The goal is to find the biaxial strain in the (001) plane at which the in-plane stress for HgCdSe2 (P-4m2) comes to 0.184 GPa, within 0.040 GPa. I ran PBEsol calculations in VASP at several settings. We can only run at -1, -0.5, +0.5 and +1 %, which means the closest match among those is the best we can report.

I started at +1 % and got 0.343 GPa. As the value is too high and more stretching needs more tensile stress, the search shifts to -0.5 %. That run gave -0.200 GPa. Drawing a straight line through the last two results puts the target at roughly +0.56 %. The closest available setting, +0.5 %, gives 0.162 GPa. That sits within the tolerance of the target, so no further runs are needed. Total: three runs.